The target is an isotopically pure lattice thermal conductivity at 300 K of 2.77 W/(m K) for KLiTe (P4/nmm), within 0.20 W/(m K). The corresponding pressure is located by a sequence of PET-OMat-S calculations in UPET 0.3.1. Within the present scheme, calculations are possible exclusively at 0, 1, 2 and 4 GPa.

At 4 GPa, the first calculation yields 5.24 W/(m K). The search began at an extreme of the available settings. The value obtained there was too high, which leaves only settings on one side. Of these, 2 GPa is taken next and gives 3.66 W/(m K). A linear estimate from the last two runs gives about 0.9 GPa. Since 1 GPa is the nearest available setting, it is used next, yielding 2.76 W/(m K). Since this is within the tolerance, the search terminates here, having required three runs.